One candidate at a time, r2SCAN+D3(BJ) runs in GPAW look for a crystal among 9 crystals of space group P2/m with a formation energy of −0.55 eV/atom, within 0.03 eV/atom. Known mean atomic mass of the candidates:

```
candidate,mean atomic mass (u)
TaMoSe2S2,83
TaPtTe4,148
TaPtSe4,115
TaNb2ReS8,67
Sb4Te3Se3,111
HfPtSe4,115
ZrSnSe4,88
Ga4TeSe3,80
TaPtS4,84
```

For crystals of space group P2/m, earlier results suggest that the formation energy is mostly higher where the mean atomic mass is higher, so the choice follows the mean atomic mass. Starting with TaMoSe2S2, the calculated formation energy is −1.00 eV/atom. The result is too low. Next comes TaPtSe4, whose mean atomic mass is higher (115 u). It gives −0.57 eV/atom. The result meets the target of −0.55 eV/atom, which ends the search with this crystal.